## Finding the strain along [0001] under uniaxial stress that gives YAl3O6 (R3) a target density

The aim is to find the strain along [0001] under uniaxial stress at which YAl3O6 (R3) has a density of 4.564 g/cm³ (tolerance 0.005 g/cm³). Calculations were run with MACE-MPA-0 in MACE. The available settings are limited to -3.6, -2.4, -1.2 and 0 %.

A first calculation at 0 % returns 4.462 g/cm³. It is known that stretching a crystal usually lowers its density. As the value at this point was too low, -2.4 % was chosen next and returned 4.531 g/cm³. On a straight-line estimate the target falls at about -3.5 %, so the next run is at the nearest setting, -3.6 %. It gives 4.566 g/cm³. This is within the tolerance of the target, so the search ends here.